Which of these 11 crystals that contain zirconium has a band gap of 1.88 eV? We accept anything within 0.10 eV and check candidates one by one with PBE calculations in CP2K. We took the structures as relaxed with PBE+D3(BJ) and did not relax them again.

For every candidate we already know the mean atomic mass, listed below.

```
candidate,structure,mean atomic mass (u)
ZrSnS4,P2/m,56.4
ZrTe2O8,P-3m1,43.1
Zr4HfSe5S5,P3m1,73.2
Sr2ZrGeO6,Pmm2,43.5
ZrSnS4,P-3m1,56.4
ZrHfBr4Cl4,P2,73.1
Zr3V2Se8S2,P3m1,71.4
ZrSb2H2O6,P-3m1,39.3
ZrSeS,P2/m,67.4
ZrVSe2S2,P3m1,60.7
ZrHfTe2Se2,Pm,113.8
```

We can use a trend from earlier results: among crystals that contain zirconium, when the mean atomic mass goes up, the band gap mostly goes down. So when the band gap should be smaller, we pick a candidate whose mean atomic mass is higher.

Starting with ZrVSe2S2, the band gap is 0.00 eV. With the value below the target, ZrTe2O8 is tried next for its lower mean atomic mass of 43.1 u. The result is 2.75 eV. Linearly, the last two results point to a mean atomic mass near 48.7 u. The closest candidate still open is Sr2ZrGeO6 at 43.5 u, which gives 1.87 eV. This result is close enough to 1.88 eV, which makes it the crystal we were after.